Calculations with PBE in GPAW were used to find the biaxial strain in its plane that brings the band gap of GaS (single layer) to 1.6 eV within 0.1 eV. The computed settings are restricted to -1.2, 0, +1.2 and +2.4 %.

The initial calculation at 0 % yields 2.2 eV.

The value is too high. To determine the direction of change, a second run at +2.4 % was made, which gives 1.6 eV.

The deviation from the target of 1.6 eV is within the tolerance, and the search ends after two runs.